Searching crystals of space group R3m for a crystal with the maximum zone-centre phonon frequency without LO shift I need

Out of 10 crystals of space group R3m, which one has a maximum zone-centre phonon frequency without LO shift of 352.91 cm⁻¹ within 20.00 cm⁻¹? Candidates are calculated one at a time with PBEsol in the unnamed code to answer this. The table below lists the mean nearest-neighbour distance for each candidate, taken from earlier calculations.

```
candidate    mean nearest-neighbour distance (Å)
Cd2TeS                                    2.5953
Al2Ga2InSb5                               2.6679
InAuTe2                                   2.7464
Ga2SbP                                    2.4310
Ga7Sb6As                                  2.6014
VGa3O7                                    1.7976
ZnInAsSe                                  2.4857
CuScO2                                    1.9743
Li4MgHg2Ge                                2.7492
TiVC                                      2.0293
```

In earlier results for crystals of space group R3m, those with a larger mean nearest-neighbour distance have mostly had a lower maximum zone-centre phonon frequency without LO shift, and this guides the choice here.

For the first candidate, CuScO2, the calculated maximum zone-centre phonon frequency without LO shift is 573.42 cm⁻¹. Being too high, this calls for a candidate with a mean nearest-neighbour distance that is larger. Ga2SbP, at 2.4310 Å, gives 342.30 cm⁻¹. This crystal fits the requirement, so no further candidates need to be checked.